The question is which of 9 crystals with the rock-salt structure reaches a shear modulus of 18.07 GPa, within 3.00 GPa. Candidates are calculated one after another using PET-OMAD-S in UPET 0.3.1.

Each candidate and its volume per atom, computed earlier:

| candidate | volume per atom (Å³) |
|---|---|
| SnS | 23.630 |
| AgCl | 20.190 |
| TaAs | 17.730 |
| InC | 13.605 |
| LiBr | 19.802 |
| NbP | 15.923 |
| HfN | 11.368 |
| TiP | 14.969 |
| SrTe | 36.056 |

Guide for the choice: in earlier results for crystals with the rock-salt structure, volume per atom and shear modulus mostly move in opposite directions, a larger volume per atom with a lower shear modulus. NbP is calculated first and gives 50.33 GPa. Since the value is too high, AgCl is tried next for its larger volume per atom of 20.190 Å³. It gives 7.98 GPa. A linear estimate from the last two results points to a volume per atom near 19.173 Å³. The closest remaining candidate is LiBr, at 19.802 Å³, which gives 19.05 GPa. This is the crystal sought, and the search ends.